Among 10 crystals that contain arsenic, which reaches a minimum optical phonon frequency of 45 cm⁻¹ to within 1 cm⁻¹? VASP 6.6.1 calculations with r2SCAN, one candidate at a time, will tell.

Earlier calculations give the following bulk moduli for the candidates.

| candidate | structure | bulk modulus (GPa) |
|---|---|---|
| K2PdAs2 | Cmcm | 23.36 |
| Ga4SbAs3 | Pmm2 | 67.39 |
| PtAs2 | Pa-3 | 153.73 |
| CdGeAs2 | I-42d | 61.34 |
| AlGaIn2As4 | P-4m2 | 66.23 |
| Al3As2P | P3m1 | 81.01 |
| InCdAsTe | R3m | 47.57 |
| K4CdAsP | R3m | 17.05 |
| In3AsP2 | I-4m2 | 64.59 |
| In3SbAsP | Imm2 | 53.83 |

Earlier results for crystals that contain arsenic show that those with a higher bulk modulus mostly have a higher minimum optical phonon frequency. This guides the choice of candidates.

The first candidate is K4CdAsP, with a minimum optical phonon frequency of 43 cm⁻¹. The value falls short of the target, so the next candidate has a higher bulk modulus. K2PdAs2, at 23.36 GPa, gives 44 cm⁻¹. This crystal is the one sought, and the search ends here.